Control of the Poisson's ratio of SiC (zinc blende) by share of Si replaced by Sn

At which share of Si replaced by Sn does the Poisson's ratio of SiC (zinc blende) reach 0.1983, within 0.0030? We answer this with LDA calculations in VASP. Calculations are available only at 0, 25, 50, 75 and 100 %.

We begin at 75 % and obtain 0.2314.

Since the result is too high and a single run fixes no direction, 25 % is tried next and gives 0.2003.

This satisfies the tolerance, and the search is complete after two runs.